The question here is at which strain along [100] under uniaxial stress the volume per atom of BPO4 (I-4) reaches 10.470 Å³, within 0.008 Å³. I answered it with r2SCAN calculations in VASP 6.6.1. I should say that runs are possible at -0.5, 0, +0.5 and +1 % and at nothing in between.

The first run, at +0.5 %, gave 10.579 Å³.

Up to now the value is too high. It is known that stretching a crystal usually gives it more volume. Following that, the search moves on to -0.5 %, where the result is 10.475 Å³. That meets the target within the tolerance, so there was no need to go further. In all, the search used two runs.